The aim was to identify the pressure at which Al2Au (antifluorite) has a change in volume per atom of -9.95 %, within 0.40 %. To this end, PET-OMat-S calculations were carried out with UPET. The search is limited to the values 4, 8, 12 and 16 GPa, at which calculations can be performed.

A value of -3.17 % resulted from the initial run at 4 GPa. The first run sat at the edge of the available settings and exceeded the target. The search therefore moved inward to 12 GPa, where the result was -8.97 %.

As the target had not yet been reached, the setting was moved further to 16 GPa, where -10.77 % was obtained. The search ends without a suitable setting. The target of -9.95 % lies between the results for the neighbouring settings 12 GPa and 16 GPa, but neither of them is within the tolerance. The closest result, -10.77 %, is obtained with 16 GPa. Linear interpolation between the two results places the target at approximately 14.2 GPa.

A complete list of the runs, given in the order of execution, is provided in the table below.

```
pressure (GPa)  change in volume (%)
4                              -3.17
12                             -8.97
16                            -10.77
```